Which share of Cd replaced by Zn brings the longitudinal speed of sound of CdO (rock salt) to 5.35 km/s? We accept results within 0.06 km/s. Each run is done with the unnamed plane-wave code at the PBE level. Only the settings 0, 25, 50, 75 and 100 % are available for runs.

Run 1 is at 0 % and gives 4.86 km/s.

Run one sat at the edge of the available settings. The value it gave was too low. So the search can only move one way from here. Next up is 50 %, which gives 5.34 km/s.

That is within the tolerance of the target. The search ends here.